**A search over crystals that contain germanium for a chosen longitudinal speed of sound**

The task is to find, among 15 crystals that contain germanium, a crystal whose longitudinal speed of sound is 4.26 km/s to within 0.10 km/s. Each candidate is calculated in turn with PET-MAD-S 1.6, using UPET. For every candidate the volume per atom is known from earlier calculations, and the table below summarises these values.

```
candidate            volume per atom (Å³)
W2Si3Ge (P4mm)                       13.8
K6Au2Si5Ge3 (Pm)                     29.5
GeSn3C2 (P3m1)                       19.6
Sr2Al3Ge3PbH3 (R3)                   19.7
HfNbGe4 (F222)                       16.8
RuGe (P2_13)                         14.4
Si4Ge5Sn2C (Cm)                      21.3
ZnBeGe2As2P2 (C2)                    20.0
Si5Ge8Pb3 (Pmm2)                     25.0
Zr3HfSi2Ge2 (Pm)                     18.0
Ge3Sn (P-4m2)                        26.0
W4Si5Ge3 (Cm)                        14.0
Zr4PdPt3Ge4 (P-43m)                  19.6
Ge5Pb3 (R3m)                         28.9
TaNbGe4 (F222)                       16.1
```

The choice of candidates is guided by earlier results for crystals that contain germanium, in which a larger volume per atom mostly comes with a lower longitudinal speed of sound.

As a first candidate we take HfNbGe4, which gives 5.16 km/s. Too high. A crystal with a larger volume per atom should bring us closer, so we try Si4Ge5Sn2C with 21.3 Å³, which gives 5.35 km/s. The rule of thumb fails for Si4Ge5Sn2C, whose result lies further from the target than before. The volume per atom alone does not settle the matter, and we carry on. Since we are above the target, the next candidate should have a larger volume per atom. We choose Ge3Sn, whose volume per atom is 26.0 Å³, and get 4.15 km/s. A straight line through the last two results puts the target at a volume per atom of about 25.6 Å³. Nearest remaining: Si5Ge8Pb3 (25.0 Å³), which gives 4.33 km/s. That makes this crystal the one sought, and no further candidates need to be checked.